### Finding the biaxial strain in the (001) plane at which Si (diamond) reaches a wanted strain normal to the plane

Question: for which biaxial strain in the (001) plane is the strain normal to the plane of Si (diamond) equal to 0.7 %, within 0.2 %? I settle it with calculations at the MS2 level in VASP. For the calculations, I am limited to -2, -1, +1 and +2 %.

My first calculation is at +1 %, and the result is −0.8 %.
So far the value is too low. From physics, a crystal that is stretched in a plane usually gets thinner across it. I therefore continue with −2 %, and the result is 1.5 %.
The straight line through the last two runs crosses the target at about −1.0 %. I therefore calculate at −1 %, the nearest setting, which yields 0.8 %.
That is close enough to the target of 0.7 %, and I stop.